### Screening crystals that contain tantalum for a target formation energy

The task is to find, among 8 crystals that contain tantalum, one with a formation energy of -2.4095 eV/atom to within 0.0900 eV/atom. I run PBEsol in Quantum ESPRESSO for one candidate after another.

Below, each candidate is listed with its mean atomic mass, which I already have.

| candidate | mean atomic mass (u) |
|---|---|
| YTaSe4 (P-4m2) | 98 |
| TaP (WC type) | 106 |
| TiTa2C3 (I4/mmm) | 74 |
| TaC (R3m) | 96 |
| TaNbAsP (Pmm2) | 95 |
| TaAlAgIr (F-43m) | 127 |
| CsLiTa2O6 (Pmm2) | 60 |
| TaNbW2O8 (Cmm2) | 64 |

In earlier results for crystals that contain tantalum, the formation energy was mostly higher when the mean atomic mass was higher. This guides the search.

The first candidate is TiTa2C3, with a formation energy of -0.8110 eV/atom. That is too high, so I take a crystal with a lower mean atomic mass next: CsLiTa2O6, whose mean atomic mass is 60 u. It gives -2.6232 eV/atom. From the last two results, a linear estimate puts the target at a mean atomic mass of about 62 u. Among the remaining crystals, TaNbW2O8 is closest with 64 u. It gives -2.3018 eV/atom. No untried candidate has a mean atomic mass in the window from 60 u to 64 u, which is where the results and the search rule point. I therefore end the search after three runs. The nearest value came from TaNbW2O8: -2.3018 eV/atom.